The task was to set the biaxial strain in the (001) plane so that Li3SbO4 (I4/mmm) had an electronic permittivity of 4.248, within 0.010. Calculations with PBEsol in VASP answered it. The answer had to come from runs at 0, +0.8, +1.6 and +2.4 %. Those were the only settings allowed.

We started at +1.6 %. The result was 4.223. This was too low. With one run only, the direction was unknown. A run at +2.4 % gave 4.290. The target of 4.248 fell between the results for +1.6 % and +2.4 %. These were neighbours among the settings. Neither came within the tolerance. The search found no setting. The nearest result was 4.223, for +1.6 %. A linear estimate put the target at about +1.90 %.